Search over biaxial strain in the (001) plane for a chosen volume per atom of Zn2CdO3 (I-4m2)

This entry records a search over biaxial strain in the (001) plane for Zn2CdO3 (I-4m2). The target is a volume per atom of 13.137 Å³, within 0.005 Å³, and each run is a PBEsol calculation in SIESTA 5.4.2. The available runs cover -0.75, 0, +0.75 and +1.5 % and nothing in between.

I start at +1.5 % and get 13.195 Å³. At this point the value was too high, and it is known that stretching a crystal usually gives it more volume. Following that, I tried 0 %, which gave 13.139 Å³. That is within the tolerance, so I ended the search here after two runs.